At which thickness of a hydrogen-capped film with (10-10) faces does the minimum direct gap of SiGe (R-3m) reach 2.55 eV, within 0.04 eV? r2SCAN calculations in the unnamed code answer this. All crystal structures are those relaxed with PBE before the present runs. Calculations are available only at 3.4, 4.6, 5.7 and 6.9 Å.

Starting at 5.7 Å, the run gives 1.86 eV.

The value lies below the target, and a probe at 6.9 Å follows to find the direction. It returns 1.71 eV.

The last step went the wrong way, so 3.4 Å, on the other side, is next. It gives 2.55 eV.

This value is close enough to 2.55 eV, so no further runs are needed. Total: three runs.

The table that follows lists each run described above, in order.

| thickness (Å) | minimum direct gap (eV) |
|---|---|
| 5.7 | 1.86 |
| 6.9 | 1.71 |
| 3.4 | 2.55 |